Which biaxial strain in the (001) plane gives Al2SnO5 (Cmcm) a mean nearest-neighbour distance of 1.903 Å, within 0.002 Å? This is determined with MACE-MPA-0 in MACE. Runs are possible only at the following settings: -0.8, 0, +0.8 and +1.6 %.

At +1.6 % the result is 1.917 Å. So far the result is too high, and because stretching a crystal usually moves its atoms apart, the search moves to +0.8 %: 1.907 Å. Right direction, too short a step. The next run, at 0 %, gives 1.897 Å. No setting meets the tolerance. The target of 1.903 Å lies between the results for the neighbouring settings 0 % and +0.8 %, but neither is close enough. The closer is +0.8 %, with 1.907 Å. A straight line between the two reaches the target at about +0.48 %.